Task: find the strain along [100] under uniaxial stress at which the band gap of AlH3 (Pnnm) reaches 3.188 eV, within 0.006 eV. Calculations with RPBE in GPAW answer this. Permitted settings for the runs are -1, 0, +1 and +2 %. Intermediate values are not available.

Run 1 is at -1 %: 3.310 eV.

The first run already used a setting at the end of the range, and its value came out too high. That leaves only the settings on one side of it, so the next run uses 0 %. It gives 3.271 eV.

A linear estimate from the last two runs puts the target at about +2.1 %. The run at +2 %, the closest setting, gives 3.192 eV.

The target is met within the tolerance, which ends the search.